## Target maximum atomic spin moment of FeNiPt (P3m1): scan in biaxial strain in the (0001) plane

Calculations with PySCF 2.15.1 at the LDA level are used to find the biaxial strain in the (0001) plane at which FeNiPt (P3m1) has a maximum atomic spin moment of 2.86 μB ± 0.01 μB. Before the property calculations, each structure was relaxed with PBEsol. The permitted settings are -2, -1, 0, +1 and +2 %. No other values can be requested.

A first calculation at +1 % gives 2.90 μB.

The result is too high. A second point at -1 % is needed to establish the direction. It gives 2.86 μB.

That lies within the tolerance, so no further runs are made.